Which of the crystals that contain strontium has the desired bulk modulus

The target is a bulk modulus of 160.8 GPa, with a tolerance of 3.0 GPa, and the candidates are 12 crystals that contain strontium. Their bulk modulus is calculated one by one with MACE-MPA-0 in MACE.

The following table collects the volume per atom of every candidate, taken from earlier calculations.

```
candidate	structure	volume per atom (Å³)
Sr3VMoO7	I4mm	13.7
BaSrPb2O6	Fm-3m	16.1
SrTi2SnO6	P4/mmm	12.3
SrZrO3	cubic perovskite	14.8
Sr2ZrHfO6	P4/mmm	14.5
SrGe2PbO6	Fm-3m	11.8
KSrNbPO6	F-43m	11.4
Sr2TiCrO6	P4/mmm	12.1
Ba2SrZr2SnO9	Cmmm	14.9
BaSrCu2O4	Amm2	16.0
Sr2HfGeO6	Fm-3m	12.6
SrCaHf2O6	Pmm2	14.1
```

The choice was guided by a trend seen in earlier results for crystals that contain strontium, namely that a larger volume per atom mostly comes with a lower bulk modulus. As a starting point, Sr3VMoO7 is calculated, giving a bulk modulus of 131.9 GPa. With the result too low, SrGe2PbO6 is chosen next for its smaller volume per atom of 11.8 Å³. It gives 168.6 GPa. A straight line through the last two results puts the target at a volume per atom of about 12.2 Å³. Of the remaining candidates, Sr2TiCrO6 comes nearest, with 12.1 Å³, and it gives 158.1 GPa. This value meets the target within the tolerance, so this crystal is the one being looked for.